Using HSE06@PBE in GPAW 26.7.0, I calculate the band gap of 10 crystals that contain chlorine one at a time until one gives 5.692 eV within 0.200 eV. The crystal structures had been relaxed with r2SCAN before these calculations. I already have the mean atomic mass for every candidate, as listed here.

```
candidate                  mean atomic mass (u)
KAuCl4 (P2_1/c)                            63.0
NaTlCl3 (Fm-3m)                            66.7
Hg2Ge2N3Cl3 (R3)                           69.5
CsRb3Li2In2Cl12 (R3m)                      52.9
KPbCl3 (cubic perovskite)                  70.5
LiCl (wurtzite)                            21.2
Cs2NaLaCl6 (Fm-3m)                         64.0
RbSe3Cl (R3m)                              71.6
Cs2NaInCl6 (Fm-3m)                         61.6
SnClF (P4/nmm)                             57.7
```

For crystals that contain chlorine, a higher mean atomic mass has mostly gone with a smaller band gap in earlier results, and this guided my choice. RbSe3Cl comes first, and its band gap is 1.887 eV. That is too low, so I take a crystal with a lower mean atomic mass next: CsRb3Li2In2Cl12, with 52.9 u. It gives 4.745 eV. The result is too low. I move to a lower mean atomic mass and try LiCl (21.2 u), which gives 7.281 eV. The search ends here with no match. Judging by what I have computed and by the rule I followed, the mean atomic mass should lie between 21.2 u and 52.9 u. Among the candidates I have not yet tried, none lies there. Of all the crystals I did compute, CsRb3Li2In2Cl12 came closest, with 4.745 eV.